## Screening crystals that contain tin for a target minimum direct gap

Which of 8 crystals that contain tin has a minimum direct gap of 1.22 eV within 0.04 eV? Candidates calculated in turn with PBE using VASP. Relaxation was done separately, with rVV10.

Mean atomic mass is available for every candidate:

| candidate | structure | mean atomic mass (u) |
|---|---|---|
| GeSn3O4 | Cm | 61.59 |
| Ge2Sn2TeSe2S | Pm | 87.54 |
| GeSnSe2 | Pmc2_1 | 87.32 |
| SnSO4 | Pnma | 35.79 |
| GeSnTe2 | Pmn2_1 | 111.63 |
| Sn4TeSeS2 | Pm | 93.19 |
| GeSnSe2 | Pmn2_1 | 87.32 |
| GeSnS2 | Pmn2_1 | 63.86 |

Guide for the search: in earlier results for crystals that contain tin, minimum direct gap mostly falls as mean atomic mass rises, a higher mean atomic mass going with a smaller minimum direct gap.

The first candidate, SnSO4, gives 3.92 eV. Above target. The next candidate, Ge2Sn2TeSe2S, has a higher mean atomic mass of 87.54 u and returns 0.73 eV. Below target, so lower mean atomic mass next: GeSnSe2 (Pmc2_1), mean atomic mass 87.32 u, gives 0.91 eV. To bring the result up, GeSnS2 is calculated next, with a lower mean atomic mass of 63.86 u. It gives 1.21 eV. Accepted as the crystal looked for. Total: four runs.